The aim is to find the biaxial strain in the (100) plane at which Si7Sn (Pm) has a density of 2.94 g/cm³, to within 0.01 g/cm³. The runs use PET-OMat-S in UPET. Only the settings -0.75, 0, +0.75 and +1.5 % are available, so the search is limited to these values.

At 0 %, the first result is 2.97 g/cm³. The current value is too high. From physics, stretching a crystal usually lowers its density. That points us to +0.75 %, and the run gives 2.93 g/cm³. This is within the tolerance, so the search ends here. For exactly 2.94 g/cm³, interpolation between the runs suggests a setting of about +0.563 %.